## Shear strain between [010] and [100] needed to reach a target mean nearest-neighbour distance in NbAs2 (C2/m)

We look for the shear strain between [010] and [100] at which the mean nearest-neighbour distance of NbAs2 (C2/m) equals 2.5708 Å, allowing a tolerance of 0.0006 Å. The answer comes from calculations with LDA in VASP. The data set covers the settings 0, +1.5, +3 and +4.5 % and no others.

The first run, at 0 %, gives 2.5838 Å.

The search began at one boundary of the settings, where the value proved too high. Moving to the only side left, it tries +1.5 % and finds 2.5792 Å.

A linear estimate from the last two results puts the target near +4.2 %. We run the closest available setting, +4.5 %, and obtain 2.5710 Å.

This is within the tolerance, so the search ends here.